# Elastic constant C33 across crystals that contain carbon: finding a suitable candidate

We look among 12 crystals that contain carbon for one with an elastic constant C33 of 620 GPa, to within 10 GPa. Each candidate is calculated separately with MACE-MPA-0 in MACE 0.3.16. The table below lists the formation energy of each candidate, taken from earlier calculations.

```
candidate	formation energy (eV/atom)
Ru4Si3C (R3)	-0.23
Si7GeSnC7 (P3m1)	0.05
HfNb4C5 (R-3m)	-0.66
B2TeC (I-42d)	0.51
NbWC (P4/nmm)	-0.32
MoSiC2 (P-4m2)	0.23
TaVC (P3m1)	-0.56
Hf4TaC5 (I4/mmm)	-0.97
Ta3Nb4VC4 (P3m1)	-0.56
MoSi4C5 (P3m1)	-0.11
TiTaNbC3 (P3m1)	-0.73
VSi4C5 (R3m)	-0.17
```

Among crystals that contain carbon, a higher formation energy has mostly gone with a lower elastic constant C33 in earlier results, and this guides which candidate to try next.

The calculation for Ru4Si3C, our first candidate, returns 330 GPa. Since the value is too low, the next choice is Hf4TaC5, whose formation energy of -0.97 eV/atom is lower. It yields 624 GPa. That meets the requirement, and this crystal is the one the search was after. The search took two runs.